## Screening films with (11-20) faces that contain cobalt for a chosen net spin moment per atom

One at a time, 12 films with (11-20) faces that contain cobalt are calculated with PBEsol in VASP 6.6.1 until one has a net spin moment per atom of 0.54 μB, within 0.05 μB. The table lists the density of states near the Fermi level of each candidate from earlier calculations.

| candidate | crystal structure | film | DOS within 0.2 eV of the Fermi level (states/eV per atom) |
|---|---|---|---|
| AlCo2(11-20) | P-3m1 | 4.0 Å | 1.3 |
| CoAg2Sn2(11-20) | P-6m2 | 4.4 Å | 0.9 |
| AlCo(11-20) | R-3m | 8.0 Å | 0.9 |
| FeCoPt(11-20) | P3m1 | 4.0 Å | 1.4 |
| ZnCo(11-20) | WC type | 6.4 Å | 0.8 |
| CoAg(11-20) | R-3m | 8.0 Å | 1.2 |
| Co6Cu(11-20) | R-3m | 6.1 Å | 1.1 |
| ZnCoTe2(11-20) | R3m | 6.2 Å | 0.9 |
| CoNi(11-20) | WC type | 7.3 Å | 1.4 |
| Ti2Al3Co3(11-20) | R3m | 6.9 Å | 1.0 |
| Al2CoCu3(11-20) | R-3m | 5.8 Å | 0.7 |
| Al3Co(11-20) | R-3m | 7.0 Å | 0.7 |

The choice is guided by earlier results for films with (11-20) faces that contain cobalt: where the density of states near the Fermi level is higher, the net spin moment per atom is mostly larger as well.

1. The first candidate is AlCo(11-20), with a net spin moment per atom of 0.33 μB.
2. The value is too low, so Ti2Al3Co3(11-20) is tried next for its higher density of states near the Fermi level of 1.0 states/eV per atom. It gives 0.52 μB.

This is the crystal that was looked for, and the search ends.